The aim here is to find at which thickness of a film with (110) faces the band gap of CdTe (zinc blende) comes to 1.788 eV, within 0.020 eV. I answer this with revPBE calculations in PySCF. The structures used here had been relaxed with PBEsol in advance. Calculations can be carried out only at the following settings: 4.6, 6.9, 9.2 and 11.4 Å.

The initial calculation at 4.6 Å resulted in 2.318 eV. Starting from an extreme setting gave a value that was too high. With every remaining setting on one side, 6.9 Å was tried next, and the result was 1.785 eV. With this value inside the tolerance, I stopped the search after two runs in total.